Among 12 single layers I want to find one with an effective hole mass of 0.427 mₑ, within 0.060 mₑ. The effective hole mass is computed with r2SCAN in VASP for one candidate after another. Earlier calculations give me the minimum direct gap for each candidate, as follows.

```
candidate,minimum direct gap (eV)
ScSnSbS4,1.17
Ga3In3Te2Se4,1.66
ZrSe2,1.46
Ge3TeSeS4,0.81
ScGe2SbS5,0.96
VReTe4,0.81
BiI3,3.06
ScGeBiSe4,1.39
SnO2,3.98
ScBiSb2S6,1.82
AlN,4.17
CdSnTe2,1.52
```

Earlier results for single layers show that those with a larger minimum direct gap mostly have a larger effective hole mass. I use this to guide my choice. To begin, I calculate BiI3 and obtain an effective hole mass of 1.712 mₑ. The result is too high. The next candidate should have a smaller minimum direct gap, so I take ScGeBiSe4, with 1.39 eV, and obtain 0.443 mₑ. This is near enough to 0.427 mₑ, and I take this crystal as the one sought.